Which of 15 crystals that contain indium has an effective electron mass of 0.446 mₑ, within 0.030 mₑ? To answer this, candidates are calculated one after another using r2SCAN in GPAW 26.7.0.

The band gap of each candidate is known from earlier calculations and is listed below.

```
candidate      structure  band gap (eV)
Al3InAs4            Amm2           1.58
Sr2TaInO6          Fm-3m           4.90
Ga5In2As7             Cm           0.55
In2O3               C2/m           1.53
GaInCdSe4           P222           1.34
Al2GaInSb2As2       Fmm2           0.61
YSc2AlInN5          Imm2           1.22
YSc2In2N5           C2/c           1.94
In3BP4             P-43m           0.67
Sc2Al2InN5          C2/m           1.92
RbIn2AgBr8           P-1           1.29
Ga4InSb5             I-4           0.37
In2CdSe3S             P1           1.53
InAgBr4           P2_1/c           1.04
ZnIn2Se4             I-4           1.49
```

For crystals that contain indium, previous results indicate that the effective electron mass is mostly larger where the band gap is larger, and the search makes use of this. Al2GaInSb2As2 is taken first, and its effective electron mass is 0.138 mₑ. The result lies below the target. The next choice, GaInCdSe4, has a larger band gap of 1.34 eV and gives 0.154 mₑ. This is too low, so a crystal with a larger band gap comes next: Sc2Al2InN5, whose band gap is 1.92 eV. It gives 0.499 mₑ. The result lies above the target. The next choice, Al3InAs4, has a smaller band gap of 1.58 eV and gives 0.310 mₑ. The search ends without a match. Judging by the results so far and the rule used to guide the search, the sought crystal should have a band gap between 1.58 eV and 1.92 eV, yet none of the untried candidates falls within that range. The closest result was that of Sc2Al2InN5, at 0.499 mₑ.